At which biaxial strain in the (001) plane does the volume per atom of Pb3SeS2 (I4/mmm) reach 28.609 Å³, within 0.050 Å³? This is answered by calculations with PET-OMat-S in UPET. Calculations are available only at the following settings: -1, -0.5, 0, +0.5 and +1 %.

Run 1 is made at 0 %. It gives 28.098 Å³.

The present result is too low, and stretching a crystal usually gives it more volume. This points to +0.5 % as the next setting. There the value comes out at 28.341 Å³.

The last two runs, joined by a straight line, point to roughly +1.05 %. The closest setting that can be used is +1 %, and it yields 28.585 Å³.

This value satisfies the tolerance, so the protocol stops at this point.